Matching a target effective hole mass in ZnCr2O4 (I4_1/amd) through the biaxial strain in the (001) plane

At what biaxial strain in the (001) plane does ZnCr2O4 (I4_1/amd) get an effective hole mass of 2.267 mₑ, within 0.005 mₑ? Calculations with LDA in SIESTA answer that. For the structures themselves, a prior relaxation with PBEsol was used. Settings other than 0, +0.75, +1.5 and +2.25 % could not be run, so only those values are covered.

A first run at 0 % yields 2.241 mₑ. With the first run at the end of the range already too low, the search could only move one way. Running +0.75 % gave 2.268 mₑ. With that, the target is met within tolerance and no further runs are needed. To hit 2.267 mₑ exactly, interpolation between runs suggests about +0.722 %.